### Selecting a crystal by its effective electron mass from among crystals that contain nitrogen

Which of the 11 crystals that contain nitrogen reaches an effective electron mass of 0.67 mₑ, within 0.02 mₑ? The candidates are calculated in turn with GLLB-SC, using GPAW 26.7.0. Structural relaxation was carried out beforehand, with PBEsol. Values of the minimum direct gap from earlier calculations are available for all candidates and are listed below.

| candidate | structure | minimum direct gap (eV) |
|---|---|---|
| Sr2BN2Cl | R-3m | 5.6 |
| AgCNO | R3m | 3.7 |
| ZrGe2N4 | R3m | 2.0 |
| AlGa2N3 | Cmc2_1 | 4.2 |
| Sc2AlN3 | C2/m | 2.3 |
| SiGe4SnN8 | R3m | 3.2 |
| B3P2N | Imm2 | 1.4 |
| B2PN | Cm | 1.6 |
| Si3N4 | I-43d | 7.0 |
| CdGeN2 | R-3m | 1.4 |
| ScAlN2 | P-4m2 | 5.2 |

Earlier results for crystals that contain nitrogen show that those with a larger minimum direct gap mostly have a larger effective electron mass. This guides the choice of the next candidate. Starting with B3P2N, the effective electron mass is found to be 0.36 mₑ. Too low. We move to a larger minimum direct gap and take AlGa2N3, whose minimum direct gap is 4.2 eV. The result is 0.25 mₑ. This departs from the rule of thumb: AlGa2N3 lies further from the target. The minimum direct gap is thus not the only factor, and the search proceeds. Since the value lies below the target, Si3N4 follows, with its larger minimum direct gap of 7.0 eV. It yields 0.67 mₑ. Since this is within the tolerance, this crystal is the one that was looked for.